We want to find the thickness of a film with (001) faces at which WSi2 (I4/mmm) has a density of states near the Fermi level of 0.578 states/eV per atom, give or take 0.030 states/eV per atom. To get there we run PBE calculations in GPAW 26.7.0. One thing to keep in mind is that the structures were relaxed with PBEsol before these calculations were done. The settings we can run are 3.9, 7.8, 11.7 and 15.7 Å, and those are the only ones available to us.

The first run is at 15.7 Å, and it gives 0.355 states/eV per atom. Since the first run sat at one end of the range and its value was already too low, there is only one direction left to go. So we move to 7.8 Å, which gives 0.577 states/eV per atom. That is within the tolerance of the target, so the search ends here.